## Which biaxial strain in the (001) plane gives AlGa3In2N6 (Pm) the wanted in-plane stress

I looked for the biaxial strain in the (001) plane at which the in-plane stress of AlGa3In2N6 (Pm) comes to −2.479 GPa, within 0.500 GPa, using PBE in Quantum ESPRESSO. We can only run the calculations at -1.5, -0.75, +0.75 and +1.5 %.

The first run, at +1.5 %, gives 4.598 GPa. The value so far is too high. Since more stretching needs more tensile stress, the next run was +0.75 %, which gave 2.330 GPa.

The last two runs give a linear estimate of about −0.84 %. The next run is at −0.75 %, the nearest setting, and gives −2.618 GPa. The result is within the tolerance. The search is finished after three runs.

Here are the runs, in the order in which they were made:

| strain (%) | in-plane stress (GPa) |
|---|---|
| 1.5 | 4.598 |
| 0.75 | 2.330 |
| −0.75 | −2.618 |